To find the pressure that gives Ti3AlN (Pm-3m) a mean nearest-neighbour distance of 2.1993 Å (within 0.0010 Å), I ran a series of PBEsol calculations in Quantum ESPRESSO. Only the following settings can be run: 0, 1.5, 3 and 6 GPa.

The first run, at 0 GPa, gives 2.2121 Å.

The value so far is too high. Since pressure usually brings the atoms closer together, the next setting to try is 1.5 GPa, which gives 2.2058 Å.

The linear estimate from the last two runs is about 3.0 GPa. The nearest setting I can use is 3 GPa, and it gives 2.1998 Å.

That is within tolerance of the target, so the search stops here.